Target volume per atom of Ga5AsP4 (Cm): scan over share of P replaced by Sb

The question was at which share of P replaced by Sb the volume per atom of Ga5AsP4 (Cm) would come to 21.392 Å³, with a tolerance of 0.300 Å³. Calculations with PET-MAD-S 1.6 in UPET 0.3.1 were used to answer it. Calculations were possible only at 0, 12.5, 50, 87.5 and 100 %, so the search was restricted to these settings.

At 100 %, the first calculation gave 27.689 Å³. The first result, obtained at the end of the available range, was too high. Only one direction was left to search, and 87.5 % was tried next. It gave 26.749 Å³. A linear estimate from the last two runs put the target at about 16 %, so we ran at 12.5 %, the closest setting available. It gave 21.507 Å³. This was within the tolerance, and the search ended there.